Which of 11 films that contain indium has a surface energy of 0.284 J/m², within 0.020 J/m²? To answer this, we calculated the surface energy of the candidates one at a time, with SevenNet-0 in SevenNet 0.13.0. The table below lists the mean nearest-neighbour distance of the candidates, taken from calculations carried out earlier.

```
candidate          crystal structure    film  mean nearest-neighbour distance (Å)
GaInCu2O4(11-20)               P-3m1   4.8 Å                                 1.88
InCuO2(11-20)                   R-3m   5.0 Å                                 1.90
InSb(11-20)                 wurtzite   4.7 Å                                 2.82
La2ScInO6(010)                P2_1/c   8.6 Å                                 2.15
GaInP2(11-20)                   R-3m   7.5 Å                                 2.47
AlInAsP(11-20)                   R3m   4.1 Å                                 2.41
Ga2InSb3(010)                   Imm2  20.2 Å                                 2.71
LaInO3(001)                     Pnma   5.8 Å                                 2.14
In2AsN(11-20)                    R3m   5.8 Å                                 2.28
Al2In3As4P(11-20)                R3m   4.2 Å                                 2.51
LaInO(100)                    P4/nmm   6.1 Å                                 2.53
```

The selection was guided by the trend seen earlier for films that contain indium, in which a larger mean nearest-neighbour distance mostly comes with a lower surface energy.

1. A first calculation, for LaInO(100), yielded a surface energy of 0.541 J/m².
2. Since the value lay above the target, the next candidate was InSb(11-20), which has a larger mean nearest-neighbour distance of 2.82 Å, and its calculation returned 0.271 J/m².

This is the crystal that was sought, so the search ended here after two runs.